This section searches 11 crystals that contain arsenic for a Young's modulus of 82 GPa, with a tolerance of 2 GPa. The Young's modulus of each candidate is computed in turn with UPET 0.3.1 at the PET-OMAD-S level. The following table gives the mean nearest-neighbour distance of every candidate. These values come from earlier calculations.

\begin{tabular}{lrr}
\hline
candidate & structure & mean nearest-neighbour distance (Å) \\
\hline
Al2Ga2SbAsP2 & Cm & 2.4071 \\
Al3Ga2SbAs2P2 & Cm & 2.4154 \\
GaIn2AsP2 & I-4m2 & 2.4832 \\
AlGa2Sb2As & P3m1 & 2.5519 \\
Ga4AsP3 & P-43m & 2.3715 \\
KHgAs & P6\_3/mmc & 2.9434 \\
CsRbCd8As6 & P2/m & 2.7829 \\
Cd2SiSnAs4 & Ama2 & 2.4476 \\
Al5As2P2N & R3m & 2.2467 \\
Al5InAsP5 & R3 & 2.3864 \\
MgSiAsP & I2\_12\_12\_1 & 2.3547 \\
\hline
\end{tabular}

Among crystals that contain arsenic, a larger mean nearest-neighbour distance has mostly gone together with a lower Young's modulus in earlier results, and the choice was made accordingly.

The first calculation is for Al3Ga2SbAs2P2 and gives 93 GPa.

Too high a value calls for a larger mean nearest-neighbour distance. The next candidate, AlGa2Sb2As with 2.5519 Å, gives 74 GPa.

From the last two results, a linear estimate gives roughly 2.4944 Å for the mean nearest-neighbour distance. The candidate left that comes nearest is GaIn2AsP2 (2.4832 Å). It gives 80 GPa.

This is the crystal being searched for, and the search ends after three runs.